At which share of As replaced by P does the lattice parameter c of Ga3CuAs2Te2 (P-4m2) come to 11.732 Å, within 0.007 Å? This is determined with HSE06 in VASP 6.6.1. No settings other than 0, 25, 50, 75 and 100 % were considered in the runs.

At 25 %, the first run yields 11.806 Å. The value exceeds the target, but the direction of change cannot be told from a single run. A further run at 75 % gives 11.729 Å. With this, the tolerance is satisfied. In total, two runs were made. Interpolation between the runs places exactly 11.732 Å at about 73.1 %.